The search is for a crystal among 9 crystals of space group Pm whose effective hole mass is 0.23 mₑ within 0.05 mₑ. Calculations with r2SCAN in VASP 6.6.1 are done for one candidate at a time. Values of band gap known from earlier calculations are listed below for each candidate:

```
candidate    band gap (eV)
LaLuAl2O6             2.69
NaAgH2S2              2.09
Si5GeN8               4.67
Sc3GaN4               1.52
Al3GaC3               1.54
Si3Ge2CN8             1.89
Al3GaSb2AsP           1.07
TiSi2GeO8             1.79
Al3GaInAs5            1.25
```

Among crystals of space group Pm, band gap and effective hole mass mostly rise together according to earlier results. This trend was used to pick the next candidate.

The first candidate is LaLuAl2O6, for which an effective hole mass of 1.70 mₑ is obtained.

This is too high, so a crystal with a smaller band gap is taken next: Al3GaSb2AsP, with a band gap of 1.07 eV. It gives 0.26 mₑ.

The result lies within tolerance, so this is the crystal being searched for.